# Strain along [100] under uniaxial stress required for a target minimum direct gap in BPO4 (I-4)

At which strain along [100] under uniaxial stress does the minimum direct gap of BPO4 (I-4) come to 9.82 eV, within 0.01 eV? Calculations with HSE06@PBE in GPAW answer this. The structures used here come from an earlier relaxation with r2SCAN. The available settings are limited to -0.5, 0, +0.5 and +1 %, and no runs are possible between or beyond them.

The first run, at 0 %, gives 9.79 eV.

The value is too low, and a single run does not indicate the direction. A second run at -0.5 % therefore follows, and it gives 9.82 eV. This meets the tolerance, and no further runs are needed.